### The Debye temperature of crystals of space group P-6m2: a search for a target value

Our question: which of 10 crystals of space group P-6m2 has a Debye temperature of 477.30 K, within 20.00 K? We calculate the Debye temperature for one candidate at a time, with PET-OMat-S in UPET. Earlier calculations give the volume per atom of each candidate. They are listed below.

| candidate | volume per atom (Å³) |
|---|---|
| Ta2NbCN2 | 11.2 |
| Mg2TeSe | 23.9 |
| NbCo6Si2Ge4 | 12.7 |
| Ta2Nb3N5 | 11.0 |
| Mn2CoCuGeSn | 14.2 |
| V3Mn3Sn2 | 14.5 |
| Co2NiRu | 11.8 |
| ZnPd4Pb | 16.8 |
| Ti6CrGeC4 | 12.2 |
| CuRu3 | 13.5 |

We can use a trend seen in crystals of space group P-6m2. Those with a larger volume per atom mostly have a lower Debye temperature.

First up: V3Mn3Sn2. We get a Debye temperature of 350.40 K. To bring the value up, the next candidate has a smaller volume per atom: Co2NiRu (11.8 Å³). The result is 468.04 K. We have found the crystal we were looking for. The search is over.